Effect of strain along the line at right angles to a shortest lattice vector under uniaxial stress on the mean nearest-neighbour distance of C (single layer)

The strain along the line at right angles to a shortest lattice vector under uniaxial stress at which C (single layer) attains a mean nearest-neighbour distance of 1.4240 Å, within 0.0007 Å, is sought through calculations with PBEsol in VASP. Values exist only at 0, +1.2, +2.4 and +4.8 %, with no intermediate settings.

The first run, at 0 %, gives 1.4208 Å. The value so far is too low. Since stretching a crystal usually moves its atoms apart, the next run uses +2.4 %, which gives 1.4278 Å. By a straight line through the two latest runs, the target lies at about +1.1 %, so +1.2 % is next, giving 1.4243 Å. The result matches the target of 1.4240 Å within the tolerance, so the search ends after three runs.